### How the thickness of a film with (010) faces was adjusted to set the mean nearest-neighbour distance of InAgS2 (Pna2_1)

We searched for the thickness of a film with (010) faces at which InAgS2 (Pna2_1) had a mean nearest-neighbour distance of 2.4351 Å, allowing a deviation of 0.0030 Å. All runs used PBEsol in the unnamed code. We could only run calculations at 4.1, 8.2, 12.3 and 16.3 Å, so we limited the search to these settings.

Our first run was at 4.1 Å. It gave 2.3979 Å. We had started at one end of the range, and the result there was already too low. Because no setting lay further out on that side, the search could only continue in the other direction. The next run used 8.2 Å and returned 2.4345 Å. That result fell within the tolerance of the target, and we ended the search after two runs.